Matching a required maximum zone-centre phonon frequency without LO shift within a set of crystals of space group P6_3/mmc

Target: a maximum zone-centre phonon frequency without LO shift of 690.2 cm⁻¹, within 20.0 cm⁻¹, among 12 crystals of space group P6_3/mmc. Each candidate is calculated with PBEsol in VASP 6.6.1, one after the other.

Earlier calculations give the bulk modulus of each candidate, listed below.

```
candidate  bulk modulus (GPa)
KNbO2                     153
K3P                        15
TaC                       270
Ti3TaC2                   189
K3As                       14
ScTi2N                    122
CsCl                       11
K3Bi                       12
Nb2SiS                    177
K3Sb                       13
MoC                       293
Zn4Ga2O7                  165
```

Earlier results for crystals of space group P6_3/mmc show that those with a higher bulk modulus mostly have a higher maximum zone-centre phonon frequency without LO shift. The search uses this to choose the next candidate.

1. First calculated is Zn4Ga2O7. Its maximum zone-centre phonon frequency without LO shift comes out as 649.0 cm⁻¹.
2. With the value too low, Nb2SiS follows, with a higher bulk modulus of 177 GPa. It yields 400.3 cm⁻¹.
3. The rule of thumb fails for Nb2SiS, whose result is further from the target. Other factors besides bulk modulus play a part, and the search continues. With the value too low, MoC follows, with a higher bulk modulus of 293 GPa. It yields 688.1 cm⁻¹.

The value meets the target 690.2 cm⁻¹ within the tolerance, so this crystal is the result of the search.